**Searching among crystals that contain beryllium for a wanted density**

Target: a density of 3.146 g/cm³, with a tolerance of 0.200 g/cm³. Candidates: 10 crystals that contain beryllium. Each is calculated in turn with MACE-MPA-0 in MACE 0.3.16.

The mean atomic mass of each candidate is already known and listed below:

```
candidate            mean atomic mass (u)
Be2C (antifluorite)                    10
MgBe5B4O12 (P2/m)                      14
Be3CoO4 (Amm2)                         19
Be5CdO6 (Cm)                           21
BePbN2 (I-42d)                         61
VBeAg2Se4 (I-4)                        74
Zn2BeSeS2 (P3m1)                       47
BeTe (zinc blende)                     68
TaVBe2C2 (P-6m2)                       46
Li2BeSiO4 (Pc)                         14
```

Among crystals that contain beryllium, a higher mean atomic mass has mostly gone with a higher density in earlier results, and this guides which candidate we try. The first candidate is Be5CdO6, with a density of 4.134 g/cm³. That result is too high, so a crystal with a lower mean atomic mass comes next: Be2C, whose mean atomic mass is 10 u. It gives 2.571 g/cm³. The result is below the target, which points to a crystal with a higher mean atomic mass. For MgBe5B4O12, with a mean atomic mass of 14 u, the value obtained is 3.032 g/cm³. This is the crystal we were looking for, so the search ends here.